We search for the biaxial strain in the (0001) plane that brings the volume per atom of La4Zr3O12 (R-3) to 13.514 Å³. The tolerance is 0.010 Å³. All runs use PBEsol in VASP. Runs are possible only at -1, -0.5, 0, +0.5 and +1 %.

We start at +0.5 %. The result is 13.578 Å³. The value so far is too high. We know that stretching a crystal usually gives it more volume. This points to -0.5 % as the next setting. It gives 13.446 Å³. A linear estimate from the last two runs points to about +0.02 %. We run at 0 %, the closest setting available. The result is 13.511 Å³. This falls within the tolerance of the target value, 13.514 Å³. The search ends after three runs.